Matching a wanted formation energy within a set of crystals of space group R-3m that contain palladium

The question is which of 9 crystals of space group R-3m that contain palladium has a formation energy of -0.62 eV/atom, within 0.02 eV/atom. We calculate the formation energy one candidate at a time, with PBEsol in CP2K 2026.2.

We already know the mean atomic mass of all candidates, as follows.

```json
[
  {"candidate": "CoPdO2", "mean atomic mass (u)": 49.34},
  {"candidate": "LiAl2HgPd4", "mean atomic mass (u)": 85.90},
  {"candidate": "PdPt", "mean atomic mass (u)": 150.75},
  {"candidate": "LiAl2AuPd4", "mean atomic mass (u)": 85.44},
  {"candidate": "Pd5Ge2", "mean atomic mass (u)": 96.77},
  {"candidate": "CoPdRu2Si8", "mean atomic mass (u)": 49.35},
  {"candidate": "LiAl2AgPd4", "mean atomic mass (u)": 74.31},
  {"candidate": "PdSn", "mean atomic mass (u)": 112.56},
  {"candidate": "LiAl2CuPd4", "mean atomic mass (u)": 68.77}
]
```

For crystals of space group R-3m that contain palladium, earlier results suggest that where the mean atomic mass is higher, the formation energy is mostly higher as well. That points us toward the next candidate.

1. The search begins with PdPt, whose formation energy turns out to be -0.04 eV/atom.
2. Too high. The next candidate, LiAl2AuPd4, has a lower mean atomic mass of 85.44 u and gives -0.65 eV/atom.
3. From a linear estimate based on the last two results, the target lies at a mean atomic mass of about 88.65 u. The nearest remaining candidate, LiAl2HgPd4 with 85.90 u, gives -0.62 eV/atom.

This crystal satisfies the requirement, and we can stop after three runs.